This search varies the share of P replaced by Ge for AlBP2 (C2/m). The target is a lattice parameter b of 3.433 Å, give or take 0.007 Å. The calculations use PET-OMAD-S in UPET 0.3.1. Runs are possible only at 0, 6.25, 12.5 and 25 %.

A run at 25 % comes first. It gives 3.297 Å. The first run sat at the edge of the available settings. Its value came out too low. All remaining candidates lie on one side, and 12.5 % is next. It yields 3.344 Å. The value moved toward the target but did not reach it. A run further on, at 6.25 %, gives 3.368 Å. Not far enough yet. Continuing in the same direction to 0 % gives 3.429 Å. The result lies within the tolerance. No further runs are needed.